I search for the biaxial strain in the (0001) plane at which the density of Si3N4 (P31c) comes to 3.215 g/cm³, accepting a deviation of 0.008 g/cm³. Each run is a PBEsol calculation in the unnamed code. The settings available to me are -3.6, -2.4, -1.2 and 0 %, and nothing in between.

I start at -3.6 %, which gives 3.325 g/cm³. With the value too high, I use the fact that stretching a crystal usually lowers its density and pick -1.2 % next. This gives 3.216 g/cm³. The result lies within the tolerance, and I end the search.